Pressure as a control on the lattice parameter a of WSiC2 (P3m1)

This section traces a search for the pressure at which the lattice parameter a of WSiC2 (P3m1) equals 3.081 Å, within 0.004 Å, based on PET-OMat-S calculations performed in UPET 0.3.1. No settings other than 0, 4, 8 and 16 GPa were considered in the runs.

A first calculation at 0 GPa gives a value of 3.120 Å. The current value is too high, and the physics offers a clear guide here: pressure usually shortens the lattice parameters. Following this, the search turns to 8 GPa, where the value is 3.079 Å.

The value falls within the tolerance, and the search stops here, having used two runs. Between the calculated points, exactly 3.081 Å corresponds to roughly 7.61 GPa.